**Finding the biaxial strain in the (001) plane that gives AlRu (CsCl type) a target Fermi velocity**

For AlRu (CsCl type), the biaxial strain in the (001) plane is varied until the Fermi velocity reaches 5.484 ×10⁵ m/s within 0.006 ×10⁵ m/s. All runs use PBEsol in VASP. Only the settings 0, +0.8, +1.6 and +2.4 % are supported for runs.

Starting at 0 %, the run returns 5.598 ×10⁵ m/s. With the first run at an end of the range and its value too high, only one direction is left to explore. The workflow continues with +1.6 %: 5.501 ×10⁵ m/s. The last step went the right way but not far enough. The next run goes further, to +2.4 %, and gives 5.482 ×10⁵ m/s. The target of 5.484 ×10⁵ m/s is met within the tolerance after three runs.